Which of 14 crystals that contain sulfur has a maximum zone-centre phonon frequency without LO shift of 264 cm⁻¹, within 10 cm⁻¹? To find out, we calculate the maximum zone-centre phonon frequency without LO shift for one candidate after another with PET-OMat-S+D3(BJ) in UPET 0.3.1. From previous calculations we already know the mean nearest-neighbour distance of each candidate. These values are listed here.

```
candidate	structure	mean nearest-neighbour distance (Å)
Bi3SbTe5S	Cm	2.9710
ZrHfSe2S2	P3m1	2.5917
ZrSn4S10	P-3m1	2.5769
MgZn4Se4S	R3m	2.4257
MgCd4TeS4	I-4m2	2.5458
Sb4Te5S	Pm	2.8973
Cd4Te2SeS	R3m	2.6694
Mo4Te4Se3S	P3m1	2.5892
ZnHg2SeS2	P3m1	2.4825
LuVS4	I4_1/amd	2.2284
Hf2Sn2SeS7	P3m1	2.5721
HfSn2S6	C2/m	2.5610
Na3SbS3	R3c	2.6176
Al5AgS8	F-43m	2.3348
```

Earlier results for crystals that contain sulfur show that those with a larger mean nearest-neighbour distance mostly have a lower maximum zone-centre phonon frequency without LO shift, and this guides which candidate to try next. For Mo4Te4Se3S, the first candidate, the calculation yields 417 cm⁻¹. The target lies below this value. The next crystal should have a larger mean nearest-neighbour distance, and Bi3SbTe5S, at 2.9710 Å, is chosen. Its result is 217 cm⁻¹. The linear estimate from the last two results is a mean nearest-neighbour distance of about 2.8813 Å, so we take Sb4Te5S, whose mean nearest-neighbour distance of 2.8973 Å is nearest among those left. It gives 218 cm⁻¹. Below target. The next choice is Cd4Te2SeS, with a smaller mean nearest-neighbour distance of 2.6694 Å. Its result is 262 cm⁻¹. This is the crystal we were looking for, so the search ends here, after four runs.